The search covers 11 crystals that contain nitrogen, with a target elastic constant C11 of 404 GPa and a tolerance of 10 GPa. Calculations are made with PET-MAD-S 1.6 in UPET, one candidate at a time.

For each candidate, the formation energy from previous calculations is shown in the table below.

| candidate | structure | formation energy (eV/atom) |
|---|---|---|
| Ga2InN3 | P3m1 | −0.4149 |
| NaSbN2 | I-42d | 0.0552 |
| HfGe5N8 | I-4 | −0.3476 |
| ZrHf2TiN4 | I-4m2 | −1.9311 |
| Zr3Nb3C2N4 | P4mm | −1.3950 |
| MgZn3C4N8 | R-3m | −0.3262 |
| YSc4N5 | R-3m | −2.1458 |
| Zr2HfCN2 | P3m1 | −1.7197 |
| Hf3Si3N8 | R-3m | −1.2681 |
| SrAgN | P4_2/mmc | −0.3446 |
| Li5GaTeN2 | P4/mmm | −0.5760 |

Earlier results for crystals that contain nitrogen show that those with a higher formation energy mostly have a lower elastic constant C11. This is used to guide the choice of candidates. The first candidate is Zr3Nb3C2N4, with an elastic constant C11 of 375 GPa. Since the value is too low, Zr2HfCN2 is calculated next for its lower formation energy of −1.7197 eV/atom. The result is 398 GPa. This crystal is therefore the one that was sought, and the search ends.